The goal is a crystal with an ionisation energy of 5.71 eV, within 0.09 eV. The candidates are 12 films with (010) faces. We compute them one after another with PBEsol in GPAW 26.7.0.

Known values of the mean nearest-neighbour distance, from earlier calculations, are listed for each candidate in the table.

```
candidate      crystal structure    film  mean nearest-neighbour distance (Å)
Au2S3(010)                  Fdd2  10.6 Å                                 2.33
BaCSNCl(010)              P2_1/m   9.2 Å                                 1.95
InBiS3(010)               P2_1/m   5.8 Å                                 2.47
Si2GeC(010)                   Cm   6.9 Å                                 2.00
GeSnO4(010)               P2_1/c   4.9 Å                                 1.86
SiO2(010)                     Cc  13.1 Å                                 1.60
Ge3SnTe4(010)                 Cm  10.6 Å                                 2.76
GaCuTeSe(010)                 Cc   4.1 Å                                 2.40
Ta2O5(010)                  Pmmn   6.5 Å                                 1.93
RbBSe3(010)               P2_1/c   6.1 Å                                 2.31
Pt2GeCO2(010)                 Pc  10.8 Å                                 1.66
Li3AuS2(010)                Ibam   5.6 Å                                 2.38
```

Previous results on films with (010) faces indicate that the ionisation energy is mostly lower where the mean nearest-neighbour distance is larger. The search relies on this trend. GaCuTeSe(010) is calculated first. The result is 5.34 eV. The result is too low. We therefore pick a crystal with a smaller mean nearest-neighbour distance: RbBSe3(010), at 2.31 Å. It gives 3.81 eV. The result for RbBSe3(010) moved away from the target, against the rule of thumb. The mean nearest-neighbour distance is therefore not the only factor. The search continues. Since the value is below the target, we try Pt2GeCO2(010), with a smaller mean nearest-neighbour distance of 1.66 Å. This gives 6.19 eV. Fitting a straight line to the last two results gives a mean nearest-neighbour distance of about 1.79 Å. Of the candidates left, GeSnO4(010) lies closest with 1.86 Å. The calculation returns 7.57 eV. GeSnO4(010) departs from the expected trend. Its result lies further from the target. Other factors besides the mean nearest-neighbour distance must matter. Since the value is above the target, we try Si2GeC(010), with a larger mean nearest-neighbour distance of 2.00 Å. This gives 4.46 eV. Since the value is below the target, we try Ta2O5(010), with a smaller mean nearest-neighbour distance of 1.93 Å. This gives 5.65 eV. With this result inside the tolerance, the search identifies this crystal and stops.